Goal: which of 11 crystals that contain carbon has an effective electron mass of 0.58 mₑ, within 0.03 mₑ? Effective electron mass calculated one candidate at a time, with r2SCAN in VASP. The table lists the band gap for each candidate. These values come from earlier calculations.

| candidate | structure | band gap (eV) |
|---|---|---|
| CuCN | P6mm | 1.33 |
| Na2ScPCO7 | P2_1/m | 5.02 |
| CO2 | C2/c | 7.69 |
| MgZn3C4N8 | C2 | 3.95 |
| Si7PbC8 | F-43m | 1.83 |
| ZnCN2 | R-3m | 2.51 |
| LiAlC2O6 | R-3 | 5.40 |
| Na2CO3 | P6_3/mmc | 4.03 |
| Al2CO | P-4m2 | 1.40 |
| Si3CO8 | P3m1 | 5.82 |
| SiCO4 | Imm2 | 6.06 |

We pick using a trend seen before in crystals that contain carbon. Those with a larger band gap mostly have a larger effective electron mass. The trend is not assumed beyond crystals that contain carbon.

First candidate: LiAlC2O6. Effective electron mass: 1.13 mₑ. Too high. Next comes Na2CO3, whose band gap is smaller at 4.03 eV. Its result is 0.61 mₑ. This crystal is the one we wanted. Search done after two runs.